**Density of MgAl2SnO6 (R32) versus pressure: search for a target value**

For MgAl2SnO6 (R32), the pressure giving a density of 5.441 g/cm³ (within 0.010 g/cm³) is determined by SCAN calculations in VASP. The available settings are limited to 0, 4, 8 and 12 GPa.

The run at 0 GPa comes first and gives 5.157 g/cm³. The result so far is too low. The search continues on the side indicated by the fact that pressure raises the density, with 4 GPa giving 5.256 g/cm³.

The last two runs, joined by a straight line, point to about 11.5 GPa. The nearest setting, 12 GPa, gives 5.441 g/cm³. This is within tolerance of the target, 5.441 g/cm³, and the search ends after three runs.